This search concerns Si (diamond). We want the strain along [001] under uniaxial stress at which its volume per atom is 20.273 Å³, within 0.020 Å³. All runs use WC in GPAW 26.7.0. Only the settings -2, -1, 0, +1 and +2 % can be used for the runs.

The search starts at 0 %, with a result of 20.096 Å³. So far the result is too low. We use a known fact here: stretching a crystal usually gives it more volume. This points to +1 %, which gives 20.183 Å³. From the last two runs, a straight line points to about +2.0 %. We use +2 %, the nearest available setting. The result is 20.273 Å³. That meets the target of 20.273 Å³. No more runs are needed.

The table below lists all runs in the order in which they were made.

```json
[
  {"strain (%)": 0, "volume per atom (Å³)": 20.096},
  {"strain (%)": 1, "volume per atom (Å³)": 20.183},
  {"strain (%)": 2, "volume per atom (Å³)": 20.273}
]
```